Setting the Debye temperature of SnAs (rock salt) through the pressure

Which pressure brings the Debye temperature of SnAs (rock salt) to 248.30 K? We accept anything within 0.50 K. To find out, we run PET-OMAD-S in UPET. The catch is that runs exist for 0, 1, 2, 3 and 4 GPa and for nothing in between.

Start with 0 GPa. The value comes out at 240.62 K. At the extreme setting used first, the computed value is too low. The remaining settings lie on a single side, and 2 GPa is taken next. It gives 246.03 K. A linear estimate from the last two points puts the target near 2.8 GPa. We run at 3 GPa, the closest available setting. That gives 248.48 K. This is close enough to 248.30 K. We are done, after three runs.